This search asks which of 9 vanadium-doped crystals reaches a maximum gap near the Fermi level of 4.456 eV, with a tolerance of 0.100 eV. The calculations use r2SCAN+D3(BJ)-ATM in the unnamed code and treat the candidates one by one. We can draw on earlier calculations here, since they give the distance to the site's neighbours of every candidate. The table that follows summarizes them.

```
candidate  crystal structure                     defect  mean distance to neighbours (Å)
Sr2ZnMoO6               I4/m  V-doped, cell of 40 atoms                             1.88
Nb2O5                   C2/c  V-doped, cell of 28 atoms                             1.92
HfTi3O8                 Immm  V-doped, cell of 36 atoms                             1.95
GeSnO4                  Cmmm  V-doped, cell of 24 atoms                             1.94
In2O3                   R-3c  V-doped, cell of 40 atoms                             2.06
GaCuSe2                I-42d  V-doped, cell of 40 atoms                             2.51
GaN                 wurtzite  V-doped, cell of 48 atoms                             1.98
CaMoO4                I4_1/a  V-doped, cell of 48 atoms                             1.72
K3NaSe2O8              P-3m1  V-doped, cell of 42 atoms                             1.70
```

For vanadium-doped crystals, earlier results suggest that a larger distance to the site's neighbours usually goes together with a smaller maximum gap near the Fermi level. This gives us a useful hint about which candidate to try next. We begin with V-doped In2O3, whose maximum gap near the Fermi level comes out as 2.059 eV. To bring the value up toward the target, we pick a crystal with a smaller distance to the site's neighbours, namely V-doped K3NaSe2O8 with 1.70 Å. It yields 4.487 eV. This crystal therefore meets the target of 4.456 eV within the tolerance, and the search stops after two runs.